### Which of the crystals with the antifluorite structure reaches the wanted shear modulus

This section follows a search through 13 crystals with the antifluorite structure for a shear modulus of 52.15 GPa, with a tolerance of 3.00 GPa, where each candidate was calculated in turn with MACE-MPA-0 in MACE 0.3.16.

Known from earlier work, the mean nearest-neighbour distance of each candidate appears in the table below.

\begin{tabular}{lr}
\hline
candidate & mean nearest-neighbour distance (Å) \\
\hline
Rh2As & 2.47 \\
Rh2P & 2.39 \\
Li2S & 2.48 \\
Al2Cu & 2.51 \\
Al2Pt & 2.57 \\
Ga2Pt & 2.60 \\
Li2Te & 2.82 \\
Li2O & 2.02 \\
Rh2Sb & 2.61 \\
Zn2Ge & 2.61 \\
In2Pt & 2.81 \\
Ir2P & 2.40 \\
Ni2Si & 2.31 \\
\hline
\end{tabular}

Earlier results for crystals with the antifluorite structure show that those with a larger mean nearest-neighbour distance mostly have a lower shear modulus, and this guided the choice of candidates. Starting with Zn2Ge, the calculation yields 6.58 GPa. The value is too low, which points to a crystal with a smaller mean nearest-neighbour distance, and Ni2Si, whose mean nearest-neighbour distance is 2.31 Å, yields 49.97 GPa. This is the crystal the search was looking for, so no further candidates were examined.